Finding the biaxial strain in the (100) plane that gives Ba4CaO5 (I4/mmm) a desired band gap

This section seeks the biaxial strain in the (100) plane at which Ba4CaO5 (I4/mmm) attains a band gap of 2.095 eV, to within 0.006 eV, using PBE as implemented in VASP 6.6.1. Calculations are available only at -1.6, -0.8, 0, +0.8 and +1.6 %, so the answer can be given only in terms of these settings.

A first calculation at 0 % gives a value of 2.124 eV. This is too high, and a single run does not show in which direction the setting should move, so a second run is made at -0.8 %, giving 2.093 eV. The result is thus within the tolerance, which concludes the search after two runs.